The aim is to find which of 12 crystals of three elements has a bulk modulus of 126.1 GPa, to within 8.0 GPa. The bulk modulus is calculated for one candidate at a time with PET-MAD-S 1.6 in UPET 0.3.1. The volume per atom of each candidate is known from earlier calculations and is listed below.

```
candidate,volume per atom (Å³)
Hf5CN4 (R-3m),11.8
CaPbF4 (P2_1/m),14.3
Al3AsP2 (Imm2),21.3
Ga6SbN5 (Cm),13.6
NbPtRh2 (P4/mmm),14.8
Ga2CS (P3m1),16.0
In4CuAg (I422),21.0
Ag3Au2Pd3 (P4mm),16.5
Sc2PBr3 (P4/mmm),25.6
BeInAs (P6_3/mmc),21.2
BaLiSb (P-6m2),32.2
LiInTe2 (P3m1),32.8
```

Earlier results for crystals of three elements show that those with a larger volume per atom mostly have a lower bulk modulus, and this guides the choice of candidates.

1. A first calculation, for Sc2PBr3, returns 60.9 GPa.
2. This is too low, so a crystal with a smaller volume per atom comes next: In4CuAg, whose volume per atom is 21.0 Å³. It gives 60.4 GPa.
3. Contrary to expectation, In4CuAg takes the value further from the target, which shows that the volume per atom does not determine everything. The search goes on. With the value below the target, a candidate with a smaller volume per atom is needed, and NbPtRh2 (14.8 Å³) gives 243.9 GPa.
4. Drawing a straight line through the two latest results gives a volume per atom of about 18.8 Å³. Ag3Au2Pd3, with 16.5 Å³, is the nearest of those remaining and gives 121.4 GPa.

This is the crystal that was sought, and the search ends here.